A search for Young's modulus among crystals that contain selenium

Which of 15 crystals that contain selenium has a Young's modulus of 94.75 GPa, within 1.00 GPa? The Young's modulus is calculated with MACE-MPA-0+D3(BJ) in MACE, one candidate at a time.

The table below shows each candidate's volume per atom, as found in earlier calculations.

```
candidate	volume per atom (Å³)
HfPtSe2S2 (Pm)	21.6
MgAsSe3 (R-3)	24.3
BiSb3Te4Se2 (Pm)	30.5
Hg8Te6SeS (Pmm2)	33.4
TiPtSe2S2 (P2/m)	19.5
Mg6Te5Se (Cm)	31.8
MgCdSeS (R3m)	25.7
MoSeS (P-3m1)	19.0
Al4TeSe2S (P3)	25.2
Zn2Cd2TeSe3 (Fmm2)	27.1
NbAg3Te3Se (R3m)	30.4
Mo3Te2Se3S (Cm)	21.5
Bi3SbTe4Se2 (Pm)	31.6
Sb4Te4SeS (P2/m)	29.5
Sb2Te2Se (Pm)	29.8
```

Previous results for crystals that contain selenium point to a simple pattern. Where the volume per atom is larger, the Young's modulus is mostly lower, and the search follows that.

1. The search opens with BiSb3Te4Se2, and the result is 45.44 GPa.
2. Too low, so the next pick has a smaller volume per atom. That is MoSeS, at 19.0 Å³, and it comes out at 94.33 GPa.

That is a match, which ends the search after two runs.